Which of 14 crystals that contain tantalum has a formation energy of −1.809 eV/atom, within 0.060 eV/atom? I worked through them one at a time with PBEsol calculations in Quantum ESPRESSO 7.5.

I collected the volume per atom of the candidates from earlier calculations in this table:

\begin{tabular}{lrr}
\hline
candidate & structure & volume per atom (Å³) \\
\hline
ZrTiTaSi6 & P2 & 14.76 \\
HfTa2C3 & Cmcm & 11.31 \\
TaNb3N4 & P2\_1/m & 10.54 \\
ZrTa2C3 & I4/mmm & 11.46 \\
HfTa3C2 & P6\_3/mmc & 14.07 \\
TaVO5 & Pm & 12.30 \\
HfTa2C3 & P-3m1 & 11.33 \\
TaWC2 & P3m1 & 13.14 \\
TiTaWN3 & P-62m & 10.57 \\
Ta2Rh & I4/mcm & 16.70 \\
TaNb2N5 & Cmc2\_1 & 12.65 \\
TaMoC2 & P4/mmm & 10.55 \\
TaWSi3Ge & Cm & 14.21 \\
Li2TaCo3O8 & R-3m & 9.49 \\
\hline
\end{tabular}

I chose the next candidate using a trend from earlier results: for crystals that contain tantalum, a larger volume per atom mostly means a higher formation energy.

For TaNb2N5, my first candidate, the formation energy is −1.067 eV/atom.

Since the value is too high, the next choice is TaNb3N4, whose volume per atom is smaller at 10.54 Å³. The result is −1.199 eV/atom.

This is too high, so a crystal with a smaller volume per atom is next: Li2TaCo3O8, with 9.49 Å³. It gives −1.806 eV/atom.

That matches −1.809 eV/atom, so this is the crystal I was after, found in three runs.